## WMo3Se4S4 (Pm): setting the volume per atom by biaxial strain in the (001) plane

The task is to find the biaxial strain in the (001) plane at which the volume per atom of WMo3Se4S4 (Pm) reaches 17.105 Å³, within 0.040 Å³. We answer this with PET-OMAD-S+D3(BJ) calculations in UPET 0.3.1. Calculations are limited to this set: -3, -2, -1 and 0 %.

We start at 0 % and get 17.602 Å³. It helps to remember that stretching a crystal usually gives it more volume. Our value is too high, so -2 % is the next setting on the right side, and it gives 17.088 Å³. That is close enough to 17.105 Å³, and the search ends after two runs. Between the runs, an interpolation puts exactly 17.105 Å³ at roughly -1.93 %.